## Finding the biaxial strain in the (0001) plane that gives NaCrSe2 (R-3m) a chosen volume per atom

We seek the biaxial strain in the (0001) plane at which NaCrSe2 (R-3m) has a volume per atom of 21.83 Å³, to within 0.04 Å³, and determine it with MACE-MPA-0 calculations in MACE. Calculations are available only at the following settings: 0, +1, +2 and +3 %.

At 0 %, the starting point, the result is 21.27 Å³. It helps here to recall that stretching a crystal usually gives it more volume. The value obtained so far is too low, so the next run uses +2 %, on the side this indicates, and yields 21.83 Å³. With this result inside the tolerance, the search is complete. It took two runs.